## Tuning the Fermi velocity of MoN (NiAs type) by adjusting the biaxial strain in the (0001) plane

At what biaxial strain in the (0001) plane does the Fermi velocity of MoN (NiAs type) reach 7.205 ×10⁵ m/s, to within 0.010 ×10⁵ m/s? Calculations with SCAN in VASP 6.6.1 answer the question. Each structure had first been relaxed with PBE, a separate method from that used for the calculations themselves. Any answer has to come from a short list, since runs are available at 0, +0.5, +1 and +1.5 % and nowhere in between.

At +1 %, the starting point, the result is 7.080 ×10⁵ m/s. Too low, then. Since one result says nothing about the direction of change, a further run follows at +1.5 %, producing 7.002 ×10⁵ m/s. Drawing a straight line through the two most recent results puts the target near +0.20 %. We run at 0 %, the closest setting on offer, and get 7.212 ×10⁵ m/s. That lies within the tolerance, and no further runs are needed.